This section finds the biaxial strain in the (001) plane that gives SiS2 (I-42d) a band gap of 4.195 eV, within 0.010 eV. All runs used G0W0@PBE as implemented in ABINIT. All structures were first relaxed with LDA. Only -1.5, -0.75, 0, +0.75 and +1.5 % are available as settings for the runs.

We started at +0.75 %. This gives 4.127 eV. This is too low. To find the direction, we made a second run at +1.5 %, which gives 4.188 eV. This lies within the tolerance, which ends the search after two runs.